To find a crystal with a Young's modulus of 59.0 GPa, within 5.0 GPa, candidates from a set of 11 crystals that contain zinc are calculated one by one. The calculations use SevenNet-0 in SevenNet 0.13.0. The following table collects the formation energy of the candidates, as found in earlier calculations.

\begin{tabular}{lr}
\hline
candidate & formation energy (eV/atom) \\
\hline
CaZnO2 (I4\_1/amd) & -2.149 \\
ZnO (zinc blende) & -1.465 \\
Zr6ZnPd (Pm-3) & -0.190 \\
CaZn2CdO4 (Pm) & -1.696 \\
MnZnS2 (R3m) & -0.685 \\
Zn2Al3InO8 (R-3m) & -2.329 \\
Ca3ZnS4 (Pm-3m) & -1.676 \\
Zn5HgTe6 (Cm) & -0.439 \\
MgZnGe2O6 (R3) & -1.880 \\
Zn3Te2Se (P3m1) & -0.550 \\
MgZn6CdO8 (Cm) & -1.554 \\
\hline
\end{tabular}

Within crystals that contain zinc, previous results show an opposite trend between the two properties: as the formation energy increases, the Young's modulus mostly decreases. The next candidate is chosen with this in mind.

First, MgZn6CdO8 is calculated. Its Young's modulus is 99.6 GPa.

To bring the result down, the search picks a crystal with a higher formation energy: MnZnS2 (−0.685 eV/atom). It gives 55.8 GPa.

This crystal meets the target of 59.0 GPa, which ends the search.